At which share of Te replaced by Bi does the distance to the site's neighbours of BeTe (wurtzite) come to 2.47 Å, within 0.01 Å? This is determined with PBEsol in VASP 6.6.1. No settings other than 0, 5.56, 12.5 and 25 % were considered in the runs.

The search is started at 25 %, which gives 2.55 Å. A value that is too high was obtained in the first run, which used the extreme setting. Only one side is therefore left, and 12.5 % is run next, giving 2.49 Å. A linear estimate from the last two runs places the target at about 8.3 %, so the nearest available setting, 5.56 %, is used. It gives 2.47 Å. This result lies within the tolerance, so no further runs are made.

All runs described above are listed below in the order in which they were made.

| share replaced (%) | mean distance to neighbours (Å) |
|---|---|
| 25 | 2.55 |
| 12.5 | 2.49 |
| 5.56 | 2.47 |